For Ni2PdPtSi4 (Pm) I wanted the biaxial strain in the (100) plane at which the in-plane stress reaches −2.477 GPa, within 0.200 GPa. I searched for it with CHGNet 0.3.0 calculations in the chgnet package. The settings are limited to -2, -1, +1 and +2 %, so any run has to use one of them.

The search began at +1 %, with a result of 0.959 GPa.

The current value is too high. More stretching needs more tensile stress, so I chose −1 % as the next setting. It gave −1.400 GPa.

A linear estimate from the last two runs points to about −1.9 %. I used −2 %, the closest available setting, and it gave −2.534 GPa.

Since this lies within the tolerance, no further runs were needed. The search took three runs in total.